Which share of Ga replaced by Al brings the volume per atom of Ga4Sb3P (P-43m) to a set value?

At which share of Ga replaced by Al does the volume per atom of Ga4Sb3P (P-43m) reach 26.354 Å³, within 0.030 Å³? You answer this with PBEsol calculations in the unnamed code. You can run the calculation only at 0, 25, 50, 75 and 100 %.

The first run, at 75 %, gives 26.609 Å³. This lies too high. To learn which way the value moves, a second run at 25 % follows, giving 26.355 Å³. With 26.355 Å³ at 25 %, the target is met, and the search ends after two runs.